Search over biaxial strain in the (001) plane for W4TeSe7 (Pm). Target mean nearest-neighbour distance: 2.556 Å within 0.001 Å. Each run is an r2SCAN+D3(BJ) calculation in VASP. The choice is limited to -1.6, -0.8, 0, +0.8 and +1.6 %. Runs at other settings are not possible.

The search starts at 0 %, which gives 2.546 Å. The value so far is too low. It is known that stretching a crystal usually moves its atoms apart. So the next setting is +0.8 %. It gives 2.551 Å. By a straight line through the last two results, the target lies near +1.60 %. +1.6 % is the closest setting available. It yields 2.556 Å. This is within the tolerance. The search ends here.